**The strain along [001] under uniaxial stress at which Ba3In2O6 (I4/mmm) reaches a given uniaxial stress**

At what strain along [001] under uniaxial stress does the uniaxial stress of Ba3In2O6 (I4/mmm) come to -1.276 GPa, within 0.300 GPa? This is answered by calculations with PBE, carried out in CP2K. The settings covered by the runs are -2.4, -1.2, +1.2 and +2.4 %. No other settings can be checked with this data.

Starting at +1.2 %, the calculation gives 1.357 GPa. The value so far is too high. Since more stretching needs more tensile stress, the next run uses -2.4 %, which gives -2.894 GPa. Following a straight line through the two most recent runs, the target would be met at roughly -1.0 %. At -1.2 %, the nearest setting, the result is -1.423 GPa. This meets the target of -1.276 GPa within the tolerance. The search took three runs in total.

The runs described above are summarised in the table below, in the order in which they were performed.

```json
[
  {"strain (%)": 1.2, "uniaxial stress (GPa)": 1.357},
  {"strain (%)": -2.4, "uniaxial stress (GPa)": -2.894},
  {"strain (%)": -1.2, "uniaxial stress (GPa)": -1.423}
]
```